## The biaxial strain in the (110) plane needed for a set density of V3Pt (Pm-3n)

For V3Pt (Pm-3n), find the biaxial strain in the (110) plane that gives a density of 10.322 g/cm³, within 0.020 g/cm³. Method MEAM, program LAMMPS. Settings other than -1.5, 0, +1.5 and +3 % cannot be run.

First run at -1.5 %: 10.422 g/cm³.

Because stretching a crystal usually lowers its density and the current value is too high, +1.5 % is tried next. It gives 10.198 g/cm³.

A straight line through the last two runs reaches the target near -0.2 %. The nearest available setting is 0 %, which gives 10.311 g/cm³.

That meets the target of 10.322 g/cm³ within tolerance after three runs. Search complete.